Sought: the share of Te replaced by Se that gives CdTe (zinc blende) a Debye temperature of 155.10 K ± 2.00 K. Method: PET-MAD-S 1.6+D3(BJ). Program: UPET. Calculations are available only at 0, 25, 50, 75 and 100 %.

Starting at 50 %, the value obtained is 162.79 K. The value exceeds the target. One run does not show which way to go, so the next is at 75 %, giving 171.23 K. A straight line through the last two results puts the target near 27 %. At 25 %, the nearest setting available, the value is 156.47 K. This is within the tolerance of the target, and the search ends.